Finding the right share of In replaced by Pb for a target density of InFe (P6/mmm)

Using r2SCAN in the unnamed plane-wave code, we search for the share of In replaced by Pb that gives InFe (P6/mmm) a density of 10.22 g/cm³, within a tolerance of 0.10 g/cm³. In this set of calculations, runs are possible at 0, 16.7, 50, 83.3 and 100 % and nowhere in between.

We start at 0 % and get 7.62 g/cm³. We started at the edge of the range and landed too low. From here the search can only go one way, so we try 50 %. This gives 9.28 g/cm³.

Going by a straight line through the two latest runs, the target sits at about 78 %. We run at 83.3 % and obtain 10.18 g/cm³. That meets the target, so we stop after three runs.